Tuning of the band gap of In2O3 (Pbcn) by share of In replaced by Y

For In2O3 (Pbcn), the share of In replaced by Y giving a band gap of 4.4 eV within 0.2 eV is located with r2SCAN+D3(BJ) calculations in the unnamed plane-wave code. Calculations can be carried out only at 0, 25, 62.5, 75 and 100 %.

At 100 %, a value of 4.9 eV is obtained.

A result above the target was obtained at the very first setting, which lay at one end of the range. Only one direction was therefore left open, and 75 % was run next, giving 4.4 eV.

This is within the tolerance, and the search ends.